Among 12 crystals that contain arsenic, one with a volume per atom of 33.68 Å³, within 0.40 Å³, is to be found. Candidates are calculated one by one with SevenNet-0 in SevenNet. To guide the search, we use the mean atomic mass of each candidate, which is already available:

```
candidate       structure  mean atomic mass (u)
Al2InAs2P           I-4m2                    58
AlGaAsN              P3m1                    46
Cd2As2O7             C2/m                    44
KMg4AsO3            P-6m2                    29
Al2In3BAs6             Cm                    72
Al3Ga2As2P3            Cm                    46
CaMgAsCl             Pmm2                    44
CuAgAs2S2          Pmn2_1                    64
AlGaCd2As2S2           Pm                    67
AlSbAsP              P3m1                    64
Cd2AsBr              P3m1                    95
NaAs2         cubic Laves                    58
```

Among crystals that contain arsenic, a higher mean atomic mass mostly goes with a larger volume per atom, according to earlier results. This helps us choose the next candidate. A calculation for Al2In3BAs6 comes first and yields 24.43 Å³. Since the value is too low, we look for a higher mean atomic mass. Cd2AsBr, at 95 u, gives 33.45 Å³. This crystal meets the requirement, and we stop here after two runs.